## Locating a prescribed volume per atom within crystals of space group P3_221

There are 13 crystals of space group P3_221 to choose from. We look for one with a volume per atom of 19.882 Å³, within 1.000 Å³, calculating one candidate at a time with PBE in the unnamed code.

The candidates and their known mean atomic masses appear in the table.

```json
[
  {"candidate": "SrMo", "mean atomic mass (u)": 92},
  {"candidate": "InC2", "mean atomic mass (u)": 46},
  {"candidate": "ZnS", "mean atomic mass (u)": 49},
  {"candidate": "Ge", "mean atomic mass (u)": 73},
  {"candidate": "C", "mean atomic mass (u)": 12},
  {"candidate": "SiC", "mean atomic mass (u)": 20},
  {"candidate": "Sb", "mean atomic mass (u)": 122},
  {"candidate": "Si", "mean atomic mass (u)": 28},
  {"candidate": "B", "mean atomic mass (u)": 11},
  {"candidate": "Ba2H", "mean atomic mass (u)": 92},
  {"candidate": "BaW", "mean atomic mass (u)": 161},
  {"candidate": "SiO2", "mean atomic mass (u)": 20},
  {"candidate": "RbBr", "mean atomic mass (u)": 83}
]
```

Earlier work on crystals of space group P3_221 shows a common tendency. Those with the higher mean atomic mass mostly also have the larger volume per atom. The next candidate is chosen with this in mind.

The first candidate is C. Its volume per atom comes out as 6.421 Å³. Since the value is too low, the next candidate should have a higher mean atomic mass. For Ge (73 u), the result is 20.252 Å³. This lies within the tolerance. This crystal is the one that was sought.